Crystals that contain calcium: selection of a crystal with a given effective electron mass

For 13 crystals that contain calcium, the task is to find one whose effective electron mass equals 0.757 mₑ within 0.010 mₑ, by calculating the effective electron mass of single candidates in VASP with revTPSS. These calculations start from structures relaxed with a different method, r2SCAN.

The table below lists the minimum direct gap of the candidates, as determined in earlier calculations.

| candidate | structure | minimum direct gap (eV) |
|---|---|---|
| SrCaZrHfO6 | F-43m | 3.607 |
| CsCa4AsO3 | P-6m2 | 2.059 |
| CaMgS2 | P4/mmm | 2.540 |
| Ca2Br3Cl | Pm | 4.873 |
| NaCa4AsO3 | P-6m2 | 1.106 |
| SrCaZr2O6 | P4/mmm | 3.756 |
| KCa4AsO3 | P-6m2 | 1.688 |
| SrCaHfPbO6 | F-43m | 2.809 |
| KCaCO3F | P-6m2 | 4.837 |
| RbCa4AsO3 | P-6m2 | 1.842 |
| BaCaSn2O6 | P4/mmm | 2.239 |
| SrCaHfSnO6 | F-43m | 3.989 |
| SrCaHf2O6 | P4/mmm | 4.138 |

For crystals that contain calcium, earlier results indicate that the effective electron mass is mostly larger where the minimum direct gap is larger. The candidates are chosen on this basis.

A first calculation for SrCaZr2O6 gave an effective electron mass of 0.498 mₑ. As the last result is too low, Ca2Br3Cl, with a larger minimum direct gap (4.873 eV), was calculated next and gave 0.764 mₑ. This is within the tolerance of the target, so this crystal is the one sought, and the search was ended after two runs.